# Finding the biaxial strain in the (110) plane at which RbCdF3 (cubic perovskite) reaches a target minimum optical phonon frequency

Calculations with PBE in VASP are used to determine the biaxial strain in the (110) plane at which the minimum optical phonon frequency of RbCdF3 (cubic perovskite) equals 51.2 cm⁻¹, within a tolerance of 0.5 cm⁻¹. Each run must use one of the following settings: -2.25, -1.5, -0.75 and 0 %.

At 0 %, the calculation yields 56.4 cm⁻¹. An initial value above the target, obtained at the limit of the range, left settings on only one side to try. Next was −1.5 %: 51.4 cm⁻¹. Since this is within the tolerance, the search is complete.